This protocol describes a search through 14 crystals that contain gallium for a mean nearest-neighbour distance of 1.96 Å, within 0.02 Å. The candidates are calculated one by one with GPAW 26.7.0 at the PBEsol+D3 level. For every candidate, the mean atomic mass is known beforehand. It is given in the following table.

```
candidate,mean atomic mass (u)
Ga4Se3S (P3m1),68.48
GaSb (zinc blende),95.74
GaP (zinc blende),50.35
AlGaInAs3 (P3m1),72.72
GaN (zinc blende),41.87
Ga3AlAs4 (P3m1),66.98
Al5GaN6 (P3m1),24.06
GaInS2 (P-6m2),62.17
Ga4AsPN2 (I-42m),51.60
GaO (I4/mmm),42.86
Ga6AsP5 (P3m1),54.01
Al2Ga2AsP3 (Amm2),45.16
GaAs (zinc blende),72.32
Ga2TeSe (P3m1),86.50
```

Earlier results for crystals that contain gallium show that those with a higher mean atomic mass mostly have a larger mean nearest-neighbour distance. This guides the choice of the next candidate.

We begin with GaInS2. Result: 2.42 Å. The result is above the target. We therefore choose a candidate with a lower mean atomic mass, namely Al5GaN6 (24.06 u), and obtain 1.90 Å. That is too low, so a crystal with a higher mean atomic mass is next: GaN, with a mean atomic mass of 41.87 u. It gives 1.97 Å. That meets the target of 1.96 Å, so the search stops with this crystal.